**Finding the thickness of a film with (100) faces that gives HfO2 (P4_2/nmc) a chosen electron affinity**

At which thickness of a film with (100) faces does the electron affinity of HfO2 (P4_2/nmc) come to 1.85 eV? The tolerance is 0.02 eV. To answer this, I ran PBEsol calculations in Quantum ESPRESSO. The calculations can only be done at 3.6, 5.3, 7.1 and 8.9 Å.

At 3.6 Å, the first run gives 2.18 eV.

A value above the target at the end of the range leaves only one direction open. The run with 7.1 Å comes next and gives 2.03 eV.

The direction of the last step was correct. It was just too small. A run further on, at 8.9 Å, gives 1.86 eV.

This value is close enough to 1.85 eV. No further runs are needed.